Which crystal has a minimum direct gap of 1.62 eV, within 0.20 eV? There are 10 crystals of two elements to choose from. We calculate the minimum direct gap for one at a time, with G0W0@PBE in VASP. The atomic positions and cells had already been relaxed with PBE.

For every candidate we already know the mean atomic mass. The table gives it.

```json
[
  {"candidate": "SiO2", "structure": "Fd-3m", "mean atomic mass (u)": 20.03},
  {"candidate": "MgS", "structure": "P6_3mc", "mean atomic mass (u)": 28.18},
  {"candidate": "Si2Ge", "structure": "C2/m", "mean atomic mass (u)": 42.93},
  {"candidate": "MgS2", "structure": "R-3m", "mean atomic mass (u)": 29.48},
  {"candidate": "AgBr", "structure": "zinc blende", "mean atomic mass (u)": 93.89},
  {"candidate": "CaS", "structure": "zinc blende", "mean atomic mass (u)": 36.07},
  {"candidate": "ZnO", "structure": "rock salt", "mean atomic mass (u)": 40.69},
  {"candidate": "ZnF2", "structure": "rutile", "mean atomic mass (u)": 34.46},
  {"candidate": "CuCl", "structure": "wurtzite", "mean atomic mass (u)": 49.50},
  {"candidate": "Na2Se", "structure": "P6_3/mmc", "mean atomic mass (u)": 41.65}
]
```

Among crystals of two elements, a higher mean atomic mass mostly goes with a smaller minimum direct gap. This is known from earlier results, and it guides our choice.

1. The first candidate is Na2Se. Its minimum direct gap comes out as 2.27 eV.
2. This is too high. So we pick a crystal with a higher mean atomic mass: CuCl, with 49.50 u. It gives 1.50 eV.

The search ends here, since this crystal is the one we looked for.